**Setting the minimum direct gap of MgSiO3 (R-3) by biaxial strain in the (0001) plane**

At which biaxial strain in the (0001) plane does the minimum direct gap of MgSiO3 (R-3) come to 6.175 eV, within 0.030 eV? Calculations with PBE in VASP answer this. Only the settings -3, -2, -1 and 0 % can be run.

Run 1 at −3 %: 6.449 eV. First run at an extreme setting: value too high. Remaining settings are all on one side. Next run: −2 %, result 6.329 eV.

Drawing a straight line through the last two points puts the target near −0.7 %. The run at −1 %, the closest available setting, gives 6.187 eV. The result meets the target of 6.175 eV within tolerance. The search ends after three runs.

For reference, the runs described above are tabulated here in chronological order.

```json
[
  {"strain (%)": -3, "minimum direct gap (eV)": 6.449},
  {"strain (%)": -2, "minimum direct gap (eV)": 6.329},
  {"strain (%)": -1, "minimum direct gap (eV)": 6.187}
]
```